Among 9 crystals of space group Pa-3 that contain tellurium, one is wanted with a bulk modulus of 48.22 GPa, give or take 3.00 GPa. The bulk modulus comes from PBEsol calculations in VASP 6.6.1, run for one candidate at a time.

From earlier calculations, the candidates have the following values of volume per atom.

| candidate | volume per atom (Å³) |
|---|---|
| RhTe2 | 22.1 |
| MgTe2 | 28.6 |
| CdTe2 | 30.1 |
| RuTe2 | 21.6 |
| PdTe2 | 23.7 |
| OsTe2 | 21.8 |
| FeTe2 | 19.7 |
| PtTe2 | 23.8 |
| NiTe2 | 21.0 |

As a guide, earlier results show that crystals of space group Pa-3 that contain tellurium with a larger volume per atom mostly have a lower bulk modulus.

The first candidate is RuTe2, and its bulk modulus comes out as 130.89 GPa. That is too high, so the next candidate has a larger volume per atom: CdTe2, with 30.1 Å³. It gives 46.15 GPa. So this is the crystal in question, and the search stops after two runs.